Picking a crystal by its mean nearest-neighbour distance among crystals that contain platinum

Take 10 crystals that contain platinum. We're looking for a mean nearest-neighbour distance of 2.51 Å, to within 0.02 Å. We compute one candidate at a time, with r2SCAN in the unnamed plane-wave code. The table lists the mean atomic mass for each candidate. We have those numbers already.

| candidate | mean atomic mass (u) |
|---|---|
| NiPt (P4/mmm) | 127 |
| Pt3Ir (P4/mmm) | 194 |
| PtIrMo6 (Pm-3) | 120 |
| PtSiGe (P4/mmm) | 99 |
| NiCu2Pt (I4/mmm) | 95 |
| La7Pt3 (P6_3mc) | 156 |
| Ag2Pt (CdI2 type) | 137 |
| CuPt (Pmmn) | 129 |
| NiPt3Si4 (Pm) | 95 |
| NiPd2PtGe4 (Pm) | 95 |

Earlier results on crystals that contain platinum tell us something. Mean atomic masses and mean nearest-neighbour distances mostly rise together there. A higher mean atomic mass points to a larger mean nearest-neighbour distance. That guides the search.

1. Let's begin with CuPt. We get 2.56 Å.
2. The value is too high, so we move to a lower mean atomic mass. We take PtIrMo6 (120 u) and get 2.55 Å.
3. Above target. Next is PtSiGe, whose mean atomic mass is lower, at 99 u. We get 2.52 Å.

2.52 Å for PtSiGe. That's close enough to 2.51 Å, and we stop after three runs.